For SnSeS (P3m1), the minimum direct gap should be 2.828 eV, within 0.030 eV. Which number of layers gives this? PBE0@PBE calculations in GPAW are used to find out. The structures come from an earlier relaxation with PBE+D3(BJ). Runs are possible only at 1, 2, 3 and 4 layers.

At 3 layers, the first run gives 2.383 eV. This is below the target. With only one run, the direction is unclear. So we also run at 4 layers. The result is 2.186 eV.

That step went the wrong way. A run at 2 layers, on the other side, gives 2.567 eV. The direction was right, but the step was too short. So we go on to 1 layer. The result is 2.821 eV. This is within the tolerance of the target value. We stop here after four runs.

Here are all the runs, in the order in which they were made.

| layers | minimum direct gap (eV) |
|---|---|
| 3 | 2.383 |
| 4 | 2.186 |
| 2 | 2.567 |
| 1 | 2.821 |